This search asks which share of C replaced by N gives HfTaC2 (P4/mmm) a lattice parameter c of 4.534 Å, to within 0.002 Å. Each step is a PET-MAD-S 1.6 calculation in UPET. Only the settings 0, 6.25, 12.5 and 25 % are available for calculation.

The search opens at 6.25 % with a result of 4.525 Å. We are below the target but cannot yet tell which way to move, so the next run uses 0 % and returns 4.535 Å. That meets the target of 4.534 Å within the tolerance, so no further runs are needed. If we interpolate between the runs, the setting for exactly 4.534 Å is about 0.63 %.